# Tuning the volume per atom of NiIrRu2Si8 (R3m) by pressure

At what pressure is the volume per atom of NiIrRu2Si8 (R3m) equal to 14.1 Å³, within 0.1 Å³? We answer with PET-OMAD-S runs in UPET 0.3.1. The search is restricted to 0, 5, 10, 15 and 20 GPa, since no other settings can be run.

We begin at 0 GPa and obtain 14.4 Å³.

So far the result is too high, and pressure lowers the volume per atom. This points to 5 GPa, which gives 14.0 Å³.

Close enough to 14.1 Å³, within the tolerance. Done.

An interpolation between the runs gives about 3.75 GPa for exactly 14.1 Å³.